**The biaxial strain in the (10-10) plane required for a given mean nearest-neighbour distance of TiC (P6_3/mmc)**

Calculations with GFN1-xTB in tblite are used to find the biaxial strain in the (10-10) plane at which the mean nearest-neighbour distance of TiC (P6_3/mmc) comes to 2.051 Å, allowing a deviation of 0.001 Å. Calculations can be performed only at the following settings: -2, -1, 0, +1 and +2 %.

Starting at 0 %, one obtains 2.047 Å. As the result is too low and its dependence on the setting is not yet known, a second run is carried out at +2 %. The value obtained is 2.031 Å. As the previous change moved the result away from the target, the search turns to the other side, to -2 %. The value there is 2.057 Å. Drawing a straight line through the two most recent results, one expects the target at roughly -1.1 %. At -1 %, the nearest setting to this, the value is 2.052 Å. This result agrees with the target of 2.051 Å within the tolerance, and the search ends after four runs.